**Finding the biaxial strain in the (001) plane that gives YClO (P4/nmm) a chosen volume per atom**

In this search, the setting that changes is the biaxial strain in the (001) plane, and the goal is a volume per atom of 17.154 Å³ for YClO (P4/nmm), within 0.040 Å³. All runs use MACE-MPA-0 in MACE 0.3.16. The calculations can only be carried out at a fixed set of settings, namely -1.5, 0, +1.5 and +3 %.

We begin at +1.5 %, which gives 17.075 Å³.

The value so far is too low. Since stretching a crystal usually gives it more volume, the next setting to try is +3 %, on the side this points to. It gives 17.281 Å³. Two adjacent settings, +1.5 % and +3 %, produce results on opposite sides of 17.154 Å³, but both are too far from it to count. The search therefore finds no suitable setting. The closest result belongs to +1.5 %, at 17.075 Å³, and linear interpolation between the two puts the target near +2.1 %.